Our goal is a band gap of 1.384 eV, within 0.100 eV, and the candidates are 11 crystals of space group P-4m2 that contain oxygen. Each is calculated separately with optB88-vdW using SIESTA.

The table below lists, for each candidate, the volume per atom obtained in earlier calculations.

```
candidate  volume per atom (Å³)
ZrHf3O8                    11.3
NbAlO4                     10.1
NbGaO4                     10.6
NbInO4                     11.6
Mn3SnO                     14.5
HfSnO4                     11.7
HfTiO4                     10.6
ZrHfO4                     11.4
YNbO4                      11.7
MgZnO2                     12.2
CaZnO2                     13.3
```

In earlier results for crystals of space group P-4m2 that contain oxygen, a larger volume per atom has mostly been accompanied by a smaller band gap. We use this trend to decide which of the candidates to examine.

The first candidate is ZrHfO4, and its band gap comes out as 4.122 eV.

Being above the target, the result points toward a larger volume per atom, so we calculate Mn3SnO (14.5 Å³) and find 0.000 eV.

From the last two points, a straight line reaches the target at a volume per atom of about 13.5 Å³. We therefore calculate CaZnO2, whose volume per atom of 13.3 Å³ is closest, and obtain 1.318 eV.

This crystal is therefore the one the search was looking for.